**Selecting the biaxial strain in the (001) plane for a given volume per atom in CuSe2 (Pnnm)**

At which biaxial strain in the (001) plane does the volume per atom of CuSe2 (Pnnm) come to 19.29 Å³, within a tolerance of 0.03 Å³? Calculations with PET-MAD-S 1.6, carried out in UPET 0.3.1, are used to answer this. Runs were possible at -1.6, -0.8, 0, +0.8 and +1.6 % only, and the discussion below is confined to these settings.

Beginning at +0.8 %, the first run returns 19.70 Å³. At 0 %, the calculation gives 19.57 Å³. This setting was selected because the preceding value was too high and because stretching a crystal usually gives it more volume. The straight line defined by the last two results crosses the target at roughly -1.72 %. The run at -1.6 %, the nearest setting, gives 19.29 Å³. The result agrees with the target of 19.29 Å³ to within the tolerance, so no further runs are required.